### AlFe3Ni3Sb (Amm2): setting the density of states near the Fermi level by biaxial strain in the (001) plane

Our goal here: a density of states near the Fermi level of 0.780 states/eV per atom for AlFe3Ni3Sb (Amm2), within 0.004 states/eV per atom, by choosing the right biaxial strain in the (001) plane. All runs are done with PBEsol in Quantum ESPRESSO 7.5. Runs can only be done at the following settings: -1.5, -0.75, 0, +0.75 and +1.5 %.

At 0 %, our first calculation gives 0.800 states/eV per atom. The value is above the target, but from a single run we cannot tell the direction. A second run at -0.75 % gives 0.781 states/eV per atom. This is within the tolerance of the target, so the search stops here.